Calculations with PET-OMAD-S in UPET determine the transverse speed of sound of 8 crystals of space group R3m, one at a time, until one comes to 1.826 km/s, within 0.050 km/s. The table lists the known mean atomic mass of every candidate.

```
candidate      mean atomic mass (u)
VGe2Sb                           79
NaScTeS                          57
Ga2In5As7                        88
In8SbAs4P3                       90
CdPbSeS                         108
TiRuCN                           44
Ti4PdPt3SiSn3                   106
CaZrPN                           44
```

Among crystals of space group R3m, a higher mean atomic mass has mostly gone with a lower transverse speed of sound in earlier results. The search uses this to pick the next candidate.

1. A first calculation for NaScTeS yields 2.566 km/s.
2. This is too high, so a crystal with a higher mean atomic mass is next: Ga2In5As7, at 88 u. It gives 2.193 km/s.
3. Since the value is above the target, Ti4PdPt3SiSn3 is chosen for its higher mean atomic mass of 106 u. Its result is 2.473 km/s.
4. Against expectation, Ti4PdPt3SiSn3 gives a value further from the target. The mean atomic mass is not the whole story, and further candidates follow. Since the value is above the target, CdPbSeS is chosen for its higher mean atomic mass of 108 u. Its result is 1.821 km/s.

This is the crystal that was looked for, and the search ends.